### Search of crystals of space group I4_1/amd for a target minimum direct gap

Objective: identify which of 9 crystals of space group I4_1/amd has a minimum direct gap of 2.775 eV, within 0.050 eV. The minimum direct gap is calculated with optB88-vdW in SIESTA, one candidate at a time.

For each candidate, mean nearest-neighbour distance is already available from earlier calculations:

| candidate | mean nearest-neighbour distance (Å) |
|---|---|
| ZrO2 | 2.086 |
| NaLuO2 | 2.256 |
| BiVO4 | 1.849 |
| MgZnO2 | 2.119 |
| ScVO4 | 1.789 |
| CaZnO2 | 2.116 |
| HfO2 | 2.069 |
| YVO4 | 1.821 |
| LaVO4 | 1.855 |

Guide for crystals of space group I4_1/amd: a larger mean nearest-neighbour distance mostly means a larger minimum direct gap, according to earlier results.

The search starts with NaLuO2, which gives 3.982 eV. To bring the value down, a crystal with a smaller mean nearest-neighbour distance is taken: HfO2, at 2.069 Å. Its result is 4.567 eV. Against the rule of thumb, HfO2 moved the result away from the target. The mean nearest-neighbour distance does not determine the outcome alone. The search goes on. Since the value exceeds the target, ScVO4 is chosen next for its smaller mean nearest-neighbour distance of 1.789 Å. Result: 2.514 eV. Joining the last two results by a straight line gives a mean nearest-neighbour distance of roughly 1.825 Å for the target. The closest candidate left is YVO4, with 1.821 Å. It gives 2.819 eV. This crystal is the one sought. The search is complete.